**Which of the indium-doped crystals has the wanted maximum gap near the Fermi level**

Calculations in VASP with r2SCAN give the maximum gap near the Fermi level of one candidate at a time. The search covers 11 indium-doped crystals. The target is 1.704 eV, within 0.100 eV.

Each candidate has a known distance to the site's neighbours. These values come from earlier calculations and are listed below.

```
candidate	crystal structure	defect	mean distance to neighbours (Å)
RbCdF3	cubic perovskite	In-doped, cell of 35 atoms	2.13
WSnO5	C2	In-doped, cell of 28 atoms	2.15
Cd2TeSe	P-4m2	In-doped, cell of 32 atoms	2.82
Si7SnC8	F-43m	In-doped, cell of 32 atoms	2.17
AlGa2As3	P6_3mc	In-doped, cell of 36 atoms	2.60
Si3Ge3N8	C2	In-doped, cell of 28 atoms	2.08
ZrHfO4	Pban	In-doped, cell of 24 atoms	2.11
PtS	P4_2/mmc	In-doped, cell of 32 atoms	2.58
GeSnO4	I-4m2	In-doped, cell of 30 atoms	2.13
CoCO3	R-3c	In-doped, cell of 40 atoms	2.16
SnSiO4	P-42_1m	In-doped, cell of 24 atoms	2.11
```

We can use a trend here. Earlier results for indium-doped crystals show that the maximum gap near the Fermi level is mostly smaller where the distance to the site's neighbours is larger. This points to the next candidate.

We start with In-doped WSnO5. The result is 1.891 eV.

Too high. We move to a larger distance to the site's neighbours and pick In-doped Si7SnC8 (2.17 Å). The result is 1.670 eV.

That is close enough to 1.704 eV. The search ends after two runs.